The task is to find the thickness of a film with (100) faces that puts the electron affinity of SiO2 (rutile) at 4.356 eV, with a tolerance of 0.020 eV. We calculate with LDA, using VASP. All structures were first relaxed with r2SCAN. The calculations here then started from them. The available settings are 4.2, 6.3, 8.4 and 10.5 Å. There are no runs at any other setting.

First run, at 10.5 Å: 4.177 eV. Too low at an extreme setting means the search can only move one way. The next run uses 8.4 Å and returns 4.234 eV. That moved toward the target without reaching it. The next run, further on at 6.3 Å, gives 4.343 eV. This lies within the tolerance of the target, and the search is done.